## Screening crystals that contain scandium for a target minimum direct gap

This entry follows a search through 8 crystals that contain scandium for a minimum direct gap of 2.8 eV, within 0.1 eV. Each candidate is calculated in turn with PBE, using Quantum ESPRESSO.

The table below lists the formation energy of each candidate, as found in earlier calculations.

```
candidate         formation energy (eV/atom)
Sc2CdO4 (spinel)                     −2.8379
Sc4Al2InN7 (R3m)                     −1.3113
KScTi2O6 (Amm2)                      −2.8818
KScZr2O6 (Pmm2)                      −3.0366
Y6ScGaN8 (C2/m)                      −1.4682
Sc4InN5 (I4/m)                       −1.4569
Sc4AlN5 (C2/m)                       −1.7312
CaSc2TiO6 (R3)                       −3.2914
```

The choice is guided by earlier results for crystals that contain scandium, where the minimum direct gap is mostly smaller when the formation energy is higher.

We start with Sc4InN5, which gives 1.5 eV. Too low. We move to a lower formation energy and try Sc2CdO4 (−2.8379 eV/atom), which gives 2.8 eV. This crystal is the one we were after, and the search ends.